**Determination of the biaxial strain in the (0001) plane at which WMoSe4 (P-6m2) attains a specified volume per atom**

A value of the biaxial strain in the (0001) plane is sought for which WMoSe4 (P-6m2) has a volume per atom of 19.75 Å³, within 0.06 Å³. The volume per atom is calculated with GFN1-xTB using tblite 0.8.0. Runs are limited to the following settings: -1.2, 0, +1.2 and +2.4 %.

A first calculation is made at 0 %, with the result 19.35 Å³.

The current value being too low, the next setting is taken on the side indicated by the fact that stretching a crystal usually gives it more volume. At +1.2 %, 19.75 Å³ is found. The result agrees with the target, 19.75 Å³, to within the tolerance. The search is therefore stopped.